The aim is to find the biaxial strain in the (001) plane at which TiCu (P4/nmm) has a density of 6.39 g/cm³, within 0.01 g/cm³. The runs use PBE in SIESTA. Runs can be made at 0, +1, +2 and +3 % only.

At 0 %, the first result is 6.44 g/cm³. The last result was too high. In general, stretching a crystal usually lowers its density. This led to +2 % as the next setting, with a result of 6.33 g/cm³. The last two runs define a straight line. It meets the target at about +0.9 %. The next run is at +1 %, the nearest setting. The result is 6.39 g/cm³. This is within the tolerance, and the search ended.